For AlB3As2N2 (Pmm2), the aim was to find the pressure at which the lattice parameter c came to 5.424 Å, to within 0.003 Å. This was done by calculations with LDA, using GPAW. Calculations could be performed at 0, 2, 4 and 6 GPa, and at these settings alone.

The search began at 0 GPa, where the value came out at 5.446 Å. Because pressure usually shortens the lattice parameters, and the value up to this point was too high, 2 GPa was taken as the next setting. It yielded 5.432 Å. By a linear estimate through the last two points, the target lay at about 3.1 GPa. At 4 GPa, the nearest setting that could be used, the result was 5.418 Å. 2 GPa and 4 GPa were neighbouring settings, and the target of 5.424 Å lay between their results, yet neither came within the tolerance. The closer was 4 GPa, with 5.418 Å. A straight line between the two results reached the target at about 3.1 GPa.

The runs described above are listed in the table below in the order in which they were carried out.

```
pressure (GPa)  c (Å)
0               5.446
2               5.432
4               5.418
```